### Looking through crystals of space group P-3m1 that contain tungsten for a crystal with a given density of states near the Fermi level

We search 8 crystals of space group P-3m1 that contain tungsten for one with a density of states near the Fermi level of 0.84 states/eV per atom to within 0.02 states/eV per atom, running LDA calculations in SIESTA 5.4.2 one candidate at a time.

Earlier work has given us the mean nearest-neighbour distance for all candidates, shown in the following table.

| candidate | mean nearest-neighbour distance (Å) |
|---|---|
| WMo2 | 2.705 |
| NbAlWC | 2.285 |
| Ta2W | 2.759 |
| Nb2W | 2.773 |
| WMoC2 | 2.184 |
| PdWTe4 | 2.709 |
| TiAlWC | 2.255 |
| VWN2 | 2.079 |

We let earlier results for crystals of space group P-3m1 that contain tungsten guide the choice. In those, the ones with a larger mean nearest-neighbour distance mostly have a higher density of states near the Fermi level. We start with TiAlWC, whose density of states near the Fermi level comes out as 0.33 states/eV per atom. With the result below the target, the next choice is Nb2W, which has a larger mean nearest-neighbour distance of 2.773 Å. Its result is 0.84 states/eV per atom. That matches the target of 0.84 states/eV per atom, so this is the crystal we were looking for, found after two runs.